Which of 13 crystals that contain lithium has a band gap of 5.997 eV, within 0.200 eV? To answer this, HSE06@PBE calculations in GPAW were run for one candidate at a time. Structure relaxation had been done earlier with PBE. The table below gives the known mean atomic mass of every candidate.

| candidate | mean atomic mass (u) |
|---|---|
| KLi2AuO2 (I4mm) | 46.99 |
| Li2IrReO6 (R-3) | 48.83 |
| BaLiBi (P-62m) | 117.75 |
| Na2LiC3N3O3 (Cm) | 14.91 |
| LiAlF4 (R-3m) | 18.32 |
| Li3As (P6_3/mmc) | 23.94 |
| Li7TaO6 (R3) | 23.25 |
| Li6ZnO4 (P4_2/nmc) | 15.55 |
| Li8PbO6 (R-3) | 23.91 |
| LiInAg6O4 (R-3m) | 69.41 |
| Li2Al2SiGe3O12 (P1) | 25.29 |
| Li3LaSeC (P3m1) | 41.79 |
| Li2ZrO3 (C2/c) | 25.52 |

The search drew on earlier results for crystals that contain lithium, in which a higher mean atomic mass mostly coincided with a smaller band gap. The first calculation, for Li6ZnO4, returned 5.317 eV. The result lay below the target. The next candidate, Na2LiC3N3O3, had a lower mean atomic mass (14.91 u) and gave 5.920 eV. The match was found here, after two runs.